## Tuning the mean nearest-neighbour distance of FeCo2Pt (Cm) by strain along [001] under uniaxial stress

The aim is to find the strain along [001] under uniaxial stress that gives FeCo2Pt (Cm) a mean nearest-neighbour distance of 2.4133 Å, to within 0.0010 Å. Runs with SevenNet-l3i5 in SevenNet 0.13.0 settle the question. Runs are available only at the following settings: -1.5, -0.75, 0, +0.75 and +1.5 %.

Starting at 0 %, the calculation gives 2.4218 Å. Going to −0.75 % is the natural next step, because the value is too high and stretching a crystal usually moves its atoms apart. The run at −0.75 % gives 2.4140 Å. That is within the tolerance, so the search ends here.